### Screening crystals that contain lithium for a chosen exciton binding energy

Our task is to find, among 8 crystals that contain lithium, a crystal with an exciton binding energy of 3.298 eV, within 0.100 eV. Each candidate is calculated in turn with G0W0+BSE, using VASP. All crystal structures had first been relaxed with r2SCAN, and the calculations were then carried out on those structures.

Before starting, we list the refractive index at 589 nm with excitons of each candidate, which is known from earlier calculations.

| candidate | refractive index at 589 nm, with excitons |
|---|---|
| LiAlS2 (P6_3/mmc) | 2.35 |
| Li2ZrF6 (P-31m) | 1.52 |
| LiAlO2 (I4_1/amd) | 1.72 |
| Li2HfF6 (P-31m) | 1.50 |
| LiN3 (C2/m) | 1.73 |
| LiTaO3 (R3c) | 2.26 |
| LiYS2 (I-42d) | 2.11 |
| LiScO2 (I4_1/amd) | 1.95 |

Within crystals that contain lithium, earlier results show that a smaller exciton binding energy is mostly found together with a higher refractive index at 589 nm with excitons, and we let this guide the choice.

The first candidate is LiYS2, and the calculation gives an exciton binding energy of 0.595 eV. To raise the result, a candidate with a lower refractive index at 589 nm with excitons is selected: Li2HfF6 (1.50), giving 3.282 eV. Since this is within the tolerance of the target, this crystal is the one we were looking for.